The goal is a transverse speed of sound of 2.6 km/s, within 0.1 km/s, among 11 crystals that contain zinc. We calculate candidates one by one with SevenNet-0 in SevenNet.

Previous calculations supply the volume per atom for all candidates. We list them here.

```json
[
  {"candidate": "Zn2Ga2O5", "structure": "P6_3/mmc", "volume per atom (Å³)": 11.38},
  {"candidate": "RbZnF3", "structure": "cubic perovskite", "volume per atom (Å³)": 14.70},
  {"candidate": "Zn3O4", "structure": "Fd-3m", "volume per atom (Å³)": 11.19},
  {"candidate": "Zn2PBr", "structure": "P-6m2", "volume per atom (Å³)": 22.72},
  {"candidate": "ZnAg2GeS4", "structure": "I-42m", "volume per atom (Å³)": 22.13},
  {"candidate": "Zn4CdO5", "structure": "I-4m2", "volume per atom (Å³)": 13.25},
  {"candidate": "Zn2Cd2SeS3", "structure": "R3m", "volume per atom (Å³)": 24.00},
  {"candidate": "MgZnGeO4", "structure": "Imma", "volume per atom (Å³)": 10.58},
  {"candidate": "Mg2ZnCd3Se6", "structure": "P2/m", "volume per atom (Å³)": 23.07},
  {"candidate": "Mg2ZnCd2Te5", "structure": "R3m", "volume per atom (Å³)": 34.19},
  {"candidate": "Zn2CdHgS4", "structure": "P3m1", "volume per atom (Å³)": 23.30}
]
```

The choice of candidates follows earlier results for crystals that contain zinc, in which those with a larger volume per atom mostly show a lower transverse speed of sound.

We begin with Zn2CdHgS4 and obtain a transverse speed of sound of 2.0 km/s.

We need a higher result, so we take RbZnF3, with a smaller volume per atom of 14.70 Å³. The calculation gives 2.6 km/s.

The search therefore ends with this crystal as the one we are looking for.